### Search for a wanted elastic constant C44 among crystals of four elements

This memo describes a search among 14 crystals of four elements for a crystal whose elastic constant C44 is 46.8 GPa, within 7.0 GPa. Each candidate is calculated in turn with PBEsol in the unnamed code. The following table gives the volume per atom of the candidates, based on earlier calculations.

| candidate | structure | volume per atom (Å³) |
|---|---|---|
| TiAlCoCu | P4mm | 12.65 |
| BaNaTa2O6 | P4/mmm | 12.92 |
| GaCuHg2S4 | I-4 | 21.51 |
| HfPdRuSi2 | I-4m2 | 15.11 |
| LaBiTeO2 | I4mm | 20.64 |
| InCuC2O6 | R-3 | 10.32 |
| Zr2VCN2 | P3m1 | 10.89 |
| Ga2AgAsSe2 | I-4m2 | 23.83 |
| Hg4TeSe2S | P3m1 | 29.32 |
| Li2WSnO6 | P4/m | 11.24 |
| InAuPdGe | P3m1 | 19.14 |
| CuGeAsSe | R3m | 21.45 |
| ZrTi2NbN4 | R3m | 10.22 |
| GaCu2BSe4 | I-4 | 18.93 |

Since earlier results for crystals of four elements mostly pair a larger volume per atom with a lower elastic constant C44, the volume per atom of each candidate serves as a guide to its elastic constant C44. The first candidate is LaBiTeO2, and its elastic constant C44 comes out at 21.8 GPa. The result is below the target. We therefore move to a crystal with a smaller volume per atom, namely GaCu2BSe4 (18.93 Å³), which gives 50.9 GPa. This crystal meets the requirement, and the search ends here.